# Finding the biaxial strain in the (010) plane that gives MgPb2TeSe2 (Imm2) a target minimum direct gap

Which biaxial strain in the (010) plane brings the minimum direct gap of MgPb2TeSe2 (Imm2) to 0.838 eV, within 0.002 eV? The answer is sought with PBEsol in Quantum ESPRESSO. Calculations are available only at the following settings: -1.5, -0.75, 0, +0.75 and +1.5 %.

The search begins at 0 %, with a result of 0.799 eV.
The result falls short of the target. A second run at +1.5 %, needed to find the direction, yields 0.715 eV.
Drawing a straight line through the last two results puts the target near -0.70 %. At the nearest setting, -0.75 %, the result is 0.838 eV.
Here the result meets the tolerance, and the search ends.